Finding the biaxial strain in the (0001) plane at which GaInN2 (P3m1) reaches a given volume per atom

At which biaxial strain in the (0001) plane does the volume per atom of GaInN2 (P3m1) reach 12.85 Å³, within 0.03 Å³? Calculations with PBEsol in VASP 6.6.1 answer this. The possible settings are -3, -2, -1 and 0 %, and no others.

At 0 %, the starting value is 13.40 Å³. With the value too high and given that stretching a crystal usually gives it more volume, the search continues at −2 %: 13.02 Å³.

A linear estimate from the last two runs puts the target at about −2.9 %, so we run the closest setting, −3 %, and get 12.83 Å³. That is within tolerance, so no further run is needed. The search took three runs.